Finding the strain along [001] under uniaxial stress that gives LiFeP2O7 (P2_1) a chosen volume per atom

For LiFeP2O7 (P2_1), we want the strain along [001] under uniaxial stress that gives a volume per atom of 12.20 Å³ within 0.01 Å³. Calculations with PBE in VASP settle this. Runs are possible only at the following settings: -3, -2, -1 and 0 %.

Starting at 0 %, we get 12.30 Å³.

Our value is too high. It is known that stretching a crystal usually gives it more volume. Following that, we try −1 % and obtain 12.26 Å³.

Still short of the target, so we move on to −3 %, which gives 12.20 Å³.

This is within the tolerance, so the search ends here.